This section determines, by PBEsol calculations in the unnamed code, the share of Ni replaced by Pd that brings the lattice parameter c of In2Ni4CuAg (Pm) to 5.6544 Å with a tolerance of 0.0100 Å. The available runs are restricted to 0, 37.5, 62.5, 75 and 100 %.

Run one is made at 0 % and gives 5.3821 Å. Next is 62.5 %, which gives 5.5514 Å. It was chosen because the first run, at an extreme of the range, gave a value below the target, so only one side of the range was left to search. Continuing in the same direction, since the last step did not go far enough, a run at 75 % gives 5.5872 Å. On a linear estimate from the two most recent runs, the target lies near 98 %. A run at 100 %, the nearest available setting, gives 5.6586 Å. This is within tolerance of the target, so the search ends here.